What pressure gives ReO3 (ReO3 type) the wanted mean nearest-neighbour distance

Aim of these runs: find the pressure at which the mean nearest-neighbour distance of ReO3 (ReO3 type) comes to 1.8841 Å within 0.0020 Å. Method: PBEsol, program: VASP 6.6.1. Runs are possible at 0, 5, 10, 15 and 20 GPa only, so I have to work with those points.

I start at 20 GPa, which gives 1.8420 Å. The last result is too low, and pressure usually brings the atoms closer together. I therefore chose 10 GPa as the next setting. Result: 1.8611 Å.

A straight line through the last two runs reaches the target at about −2.0 GPa. The nearest available setting is 0 GPa, which gives 1.8834 Å. That is inside the tolerance, and I need no further runs.

Table of all runs so far, in the order made:

```json
[
  {"pressure (GPa)": 20, "mean nearest-neighbour distance (Å)": 1.8420},
  {"pressure (GPa)": 10, "mean nearest-neighbour distance (Å)": 1.8611},
  {"pressure (GPa)": 0, "mean nearest-neighbour distance (Å)": 1.8834}
]
```